The question here is which of the 13 crystals of space group P-3m1 comes to a minimum direct gap of 0.269 eV, to within 0.060 eV. Calculations are done one candidate at a time, with LDA in SIESTA. Structures were taken as relaxed with PBEsol prior to the calculations reported here. The candidates and their previously known mean atomic mass are listed here.

| candidate | mean atomic mass (u) |
|---|---|
| Mg2HgO3 | 49.5 |
| AlIn2N3 | 49.8 |
| Mg2ZnO3 | 27.0 |
| Pb6SeS5 | 123.5 |
| TiSi2O6 | 22.2 |
| Mg2CdO3 | 34.8 |
| Mg2SnO3 | 35.9 |
| Ga2InN3 | 49.4 |
| HfTi2O6 | 41.1 |
| Cs4CuRhC4 | 74.6 |
| CdPb2SeS2 | 111.7 |
| ScIn2N3 | 52.8 |
| Sc2AlN3 | 26.5 |

Earlier work on crystals of space group P-3m1 suggests that their mean atomic masses and minimum direct gaps mostly move in opposite directions, a higher mean atomic mass going with a smaller minimum direct gap. That guided the selection here.

Starting with Mg2SnO3, the calculated minimum direct gap is 1.006 eV. As the result exceeds the target, the next candidate has a higher mean atomic mass. ScIn2N3 (52.8 u) yields 1.244 eV. ScIn2N3 did not follow the expected tendency and moved away from the target, so mean atomic mass is only a partial guide. Further candidates follow. With the result too high, the next choice is CdPb2SeS2, which has a higher mean atomic mass (111.7 u). The calculation gives 0.726 eV. To bring the value down, a candidate with a higher mean atomic mass is needed. Pb6SeS5, whose mean atomic mass is 123.5 u, gives 0.230 eV. The result lies within the tolerance, which makes this the crystal being looked for.